Using Quantum ESPRESSO with PBEsol, we search for the share of Si replaced by Hf at which SiO2 (rutile) has a lattice parameter c of 3.00 Å, to within 0.03 Å. Runs can be done at 0, 25, 50, 75 and 100 %, but not at any setting in between or beyond.

Our starting point is 75 %, which gives 3.09 Å.

Since the result is too high and the direction is not yet known, we make a second run at 25 %. The result is 2.85 Å.

A straight line through the last two runs reaches the target at about 56 %. The nearest available setting is 50 %, which gives 2.99 Å.

This result is close enough, so no further runs are needed.